### Adjustment of pressure to meet a mean nearest-neighbour distance specification for Mg2ZnC3N6 (C2/m)

Target: a mean nearest-neighbour distance of 1.4545 Å for Mg2ZnC3N6 (C2/m), within 0.0020 Å. The setting varied is pressure, and the mean nearest-neighbour distance is calculated with HSE06 using the unnamed code. Runs are available only at 0, 4, 8 and 16 GPa.

The first run, at 16 GPa, gives 1.4272 Å. The value so far is too low. Since pressure usually brings the atoms closer together, the next run moves to 4 GPa, which gives 1.4540 Å. Since this is within tolerance, the search ends after two runs.